## Targeting a specified mean nearest-neighbour distance in InAlSb2 (P3m1) through control of biaxial strain in the (0001) plane

Calculations with PBE, performed in VASP, are used to determine the biaxial strain in the (0001) plane at which the mean nearest-neighbour distance of InAlSb2 (P3m1) equals 2.7320 Å to within 0.0020 Å. Calculations are available only at the following settings: -1.2, 0, +1.2 and +2.4 %.

The initial setting is 0 %. This gives 2.7436 Å. So far the value is too high. It is known that stretching a crystal usually moves its atoms apart. The search therefore moves to -1.2 %, and the result is 2.7315 Å. With 2.7315 Å at -1.2 %, the target of 2.7320 Å is met. The search required two runs.